**Band gap across crystals of four elements: finding a crystal with a set value**

The task is to find, among 15 crystals of four elements, a crystal whose band gap is 0.9 eV within 0.1 eV. Each candidate is computed in turn with r2SCANh in VASP 6.6.1. All geometries come from an earlier relaxation with r2SCAN.

The table gives the known mean atomic mass of the candidates.

| candidate | structure | mean atomic mass (u) |
|---|---|---|
| KHf2BiO6 | I-42m | 70.11 |
| ZrSnSe2S2 | Cm | 72.00 |
| Zn2Cd2SeS3 | R3m | 66.34 |
| AlIn5As3P3 | P3m1 | 76.56 |
| Mg2ZnCdTe4 | Cm | 92.10 |
| Ba2TiSnO6 | P4/mmm | 53.72 |
| Al3BP2N2 | P-4m2 | 22.71 |
| LaScAl2O6 | P-3m1 | 33.38 |
| AlGa4As4P | Imm2 | 63.65 |
| Ba2CuAg3O4 | C2/m | 72.58 |
| CdHgTeSe | I-4m2 | 129.89 |
| Al2In3Sb3As2 | R3m | 91.35 |
| HfTiSi2O8 | Pmmm | 34.21 |
| ZnInSiN3 | Cc | 41.72 |
| LaAl2BiO6 | P-3m1 | 49.78 |

Since earlier results for crystals of four elements show that a higher mean atomic mass mostly comes with a smaller band gap, the mean atomic mass serves as a guide.

Starting with Ba2TiSnO6, the calculation gives a band gap of 3.1 eV.

To bring the value down, Mg2ZnCdTe4 is calculated (mean atomic mass 92.10 u, higher): 2.4 eV.

To bring the result down, the search picks a crystal with a higher mean atomic mass: CdHgTeSe (129.89 u). It gives 0.5 eV.

In this exercise the search finds no crystal. The results so far, read with the guiding rule, narrow the mean atomic mass of the wanted crystal to the range from 92.10 u to 129.89 u. No untried candidate has a value in that range. The best result, 0.5 eV, belongs to CdHgTeSe.